The task is to find, among 14 crystals of the Cu3Au type, one with a quasiparticle mass enhancement of 2.20, within 0.03. Candidates are calculated one after another with PBEsol+DMFT in w2dynamics 1.1.5 on the bands of Quantum ESPRESSO 7.5. All calculations start from structures previously relaxed with PBEsol. The calculations assume a paramagnet at 600 K.

The following table collects the maximum instantaneous d-shell moment of the candidates, as obtained in earlier calculations.

| candidate | max. instantaneous moment of a d shell (μB) |
|---|---|
| CrRh3 | 2.623 |
| ZnNi3 | 0.990 |
| Ni3Ge | 1.004 |
| Ni3Pt | 1.053 |
| TiFe3 | 1.955 |
| MnIr3 | 2.598 |
| AlNi3 | 0.998 |
| TiCo3 | 1.617 |
| Ni3Sn | 0.984 |
| Mn3Pt | 2.472 |
| Co3Pt | 1.670 |
| AlCo3 | 1.504 |
| TaFe3 | 1.887 |
| VFe3 | 1.885 |

The choice is guided by earlier results for crystals of the Cu3Au type, in which a larger maximum instantaneous d-shell moment mostly goes with a larger quasiparticle mass enhancement.

We start with Mn3Pt, which gives 3.08.

Since the result is above the target, the next candidate should have a smaller maximum instantaneous d-shell moment. We choose Ni3Ge (1.004 μB), which gives 1.55.

From a straight line through the two most recent results, the target corresponds to a maximum instantaneous d-shell moment of about 1.628 μB. The closest remaining crystal is TiCo3 (1.617 μB), with a result of 1.63.

The result lies below the target, so we pick TiFe3, whose maximum instantaneous d-shell moment of 1.955 μB is larger. Its result is 2.21.

The result is within the tolerance, so this is the crystal we were looking for.